## Selecting crystals of space group P4/nmm by minimum optical phonon frequency

Goal: find, among 10 crystals of space group P4/nmm, a crystal whose minimum optical phonon frequency is within 4 cm⁻¹ of 67 cm⁻¹. The minimum optical phonon frequency of each candidate is calculated separately with PBE in GPAW.

For each candidate, the bulk modulus is known from earlier calculations:

```
candidate	bulk modulus (GPa)
NaLiTe	23.71
SrAgHSe	44.00
WSiAs	169.34
NaAgTe	29.05
ZrSiS	127.40
MoSiAs	160.20
SrAgSeCl	38.35
WMoSi4	211.59
MnWAs	207.17
LiScCoH5	49.57
```

Within crystals of space group P4/nmm, earlier results link a higher bulk modulus to a higher minimum optical phonon frequency in most cases. Candidates are chosen with this in mind.

We start with LiScCoH5: 133 cm⁻¹. Above target, so the search moves to NaLiTe, with a lower bulk modulus (23.71 GPa), and obtains 69 cm⁻¹. The search therefore ends: this is the crystal sought.